Goal: find among 9 crystals that contain scandium one with a shear modulus of 51.11 GPa within 4.00 GPa. Candidates are calculated one after another using PET-OMAD-S in UPET.

The following table gives the formation energy of each candidate. All values come from earlier calculations.

| candidate | formation energy (eV/atom) |
|---|---|
| ScRu (CsCl type) | -0.5038 |
| Sc3Al2InN6 (Cm) | -1.3305 |
| ScTaMo2 (P2/m) | 0.0896 |
| ScAlGaN3 (I4mm) | -1.1385 |
| YSc2AlGaIn3N8 (Cm) | -0.7995 |
| ScAl2InN4 (Cm) | -1.0913 |
| YSc2Al3N6 (P3m1) | -1.5617 |
| YSc3Cu4 (Im-3m) | -0.2385 |
| Sc3In2N5 (Immm) | -1.1609 |

Among crystals that contain scandium, a higher formation energy mostly goes with a lower shear modulus. This is known from earlier results. The search uses it to pick candidates. The first candidate is Sc3In2N5. Its shear modulus comes out as 113.59 GPa. The value is too high, so the search moves to a higher formation energy. YSc3Cu4 has -0.2385 eV/atom, and its result is 38.25 GPa. The two latest results on a straight line point to a formation energy near -0.3959 eV/atom. Of the remaining crystals, ScRu is closest, with -0.5038 eV/atom. It gives 48.80 GPa. This is the crystal that was looked for. The search ends here.